At which share of Li replaced by Ag does the density of Li3In2 (R-3m) come to 4.5 g/cm³, within 0.2 g/cm³? I answered this with r2SCAN calculations in the unnamed plane-wave code. The available settings are 0, 33.3, 66.7 and 100 %. No runs are possible between or beyond these values.

The first run, at 100 %, gave 9.3 g/cm³.

My first run used a setting at one end of the available range, and its value was already too high. That left only the settings on one side, so I ran 66.7 % next, which gave 7.7 g/cm³.

Following a straight line through the last two runs leads to about 0 %. The nearest available setting, 0 %, gave 4.4 g/cm³.

Since this lies within the tolerance, no further runs were needed. The search took three runs in total.